This search looked for a crystal among 9 crystals of four elements whose mean nearest-neighbour distance was 2.491 Å to within 0.030 Å. Each candidate was calculated separately with r2SCAN+D3(BJ)-ATM in the unnamed plane-wave code. Each candidate is listed below with its mean atomic mass, which was known before the search.

| candidate | structure | mean atomic mass (u) |
|---|---|---|
| KLiTa2O6 | R3 | 50.4 |
| ZnAlInO4 | R3m | 38.7 |
| CdHgTeSe | Pmm2 | 129.9 |
| CaGaAsO | P6_3mc | 50.2 |
| MgZn4S3O2 | Imm2 | 41.4 |
| TaReTeS3 | P3m1 | 98.5 |
| BaSnP2O8 | C2/m | 37.2 |
| YTaSi2O8 | I-4m2 | 37.8 |
| AlBPN | P-6m2 | 20.7 |

Earlier results for crystals of four elements showed that those with a higher mean atomic mass mostly had a larger mean nearest-neighbour distance. This guided the choice of candidates.

Starting with AlBPN, the result was 1.819 Å.

To bring the value up toward the target, TaReTeS3 was taken next for its higher mean atomic mass of 98.5 u. The result was 2.478 Å.

Its result lay close enough to the target of 2.491 Å, so this was the crystal that was looked for.